This search runs through 11 crystals that contain aluminium, one r2SCAN+rVV10 calculation in VASP at a time, until a minimum direct gap of 1.99 eV, within 0.10 eV, turns up. The following table collects the volume per atom of each candidate, as known from earlier calculations.

```
candidate        volume per atom (Å³)
AlSiS (R-3m)                   21.356
AlBP2 (P-6m2)                  21.363
YScAlN3 (P3m1)                 11.364
CaLaAlO4 (I4mm)                11.989
AlGa2BN4 (P3m1)                 9.095
AlInP2 (Cm)                    22.738
AlB2N3 (P-3m1)                 10.961
AlBN2 (Amm2)                   10.614
LaAlO3 (R-3c)                  10.804
AlIn3As4 (P3m1)                26.746
Al3As2P (I-4m2)                21.916
```

Among crystals that contain aluminium, a larger volume per atom mostly goes with a smaller minimum direct gap, according to earlier results. The search uses this to pick its next candidate. First up is Al3As2P, yielding 2.13 eV. That is too high, so we pick a crystal with a larger volume per atom: AlInP2, with 22.738 Å³. It gives 1.96 eV. This is the crystal the search is after, found after two runs.